# Finding a crystal with a target degree of spin polarisation near the Fermi level among crystals that contain vanadium

We search 8 crystals that contain vanadium for a degree of spin polarisation near the Fermi level of 83.91 %, within 3.00 %, and calculate the degree of spin polarisation near the Fermi level for one candidate at a time with PBE+rVV10L in VASP 6.6.1. Before these calculations, we relax the crystal structures with PBEsol.

Each candidate comes with a known mean atomic mass, listed in the table below.

```
candidate  structure  mean atomic mass (u)
V3Se4           C2/m                 66.96
V3S4            C2/m                 40.15
VPd3          I4/mmm                 92.55
VWO5            Amm2                 44.97
NbVO4           Cmmm                 34.64
V3Te4           C2/m                 94.75
VO2           rutile                 27.65
TiVO4           Cmmm                 27.13
```

Earlier results show a trend for crystals that contain vanadium. When their mean atomic mass is higher, their degree of spin polarisation near the Fermi level is mostly lower, so I let this guide the choice.

For the first candidate, VO2, we obtain 90.63 %. Since the last value is too high, the next candidate is NbVO4, with a higher mean atomic mass of 34.64 u. We obtain 82.16 %. The search stops here, after two runs, because this crystal meets the target closely enough.